Status of the search among crystals of space group P3m1 for a wanted minimum direct gap

Among 11 crystals of space group P3m1, I am looking for one with a minimum direct gap of 1.69 eV, within 0.06 eV. I calculate the minimum direct gap one candidate at a time with PBEsol+D3(BJ) in GPAW 26.7.0. Before these calculations, the structures had been relaxed with r2SCAN.

The candidates are listed below with their known values of mean atomic mass.

| candidate | mean atomic mass (u) |
|---|---|
| Cd5HgSe3S3 | 91.31 |
| Cd6SeS5 | 76.14 |
| Mg3Zn2CdO6 | 34.34 |
| MgZnO2 | 30.42 |
| LiInTe2 | 94.24 |
| MgZn2CdS4 | 49.46 |
| InAlSb2 | 96.33 |
| Al6As5P | 47.29 |
| Zn6SeS5 | 52.63 |
| ZnCdSeS | 72.21 |
| Mg6Te2Se3S | 55.83 |

Earlier results for crystals of space group P3m1 show that those with a higher mean atomic mass mostly have a smaller minimum direct gap, and I used this to guide my choice. The first candidate is Mg6Te2Se3S, with a minimum direct gap of 1.52 eV. The value is too low. So the next pick is MgZn2CdS4, whose mean atomic mass is lower, at 49.46 u. It gives 1.53 eV. The value is below the target. I therefore chose Al6As5P, with its lower mean atomic mass of 47.29 u, and got 1.70 eV. This crystal is the one that matches the target of 1.69 eV, so the search is complete.